Using VASP 6.6.1 with PBE+D3(BJ), we search for the biaxial strain in the (0001) plane that gives HfSe2 (CdI2 type) a volume per atom of 24.9 Å³, accepting any result within 0.1 Å³ of this value. Only the settings 0, +1, +2 and +3 % are admissible in the runs, which means that the search proceeds over these values alone.

The first run, at 0 %, gives 24.2 Å³. As the current result is too low and stretching a crystal usually gives it more volume, the search continues on the side this indicates, with +1 %. That run gives 24.6 Å³. Fitting a straight line to the last two results suggests a setting of about +1.7 %. The run at +2 %, which is closest to this estimate, gives 25.0 Å³. With this value inside the tolerance, the search is complete after three runs.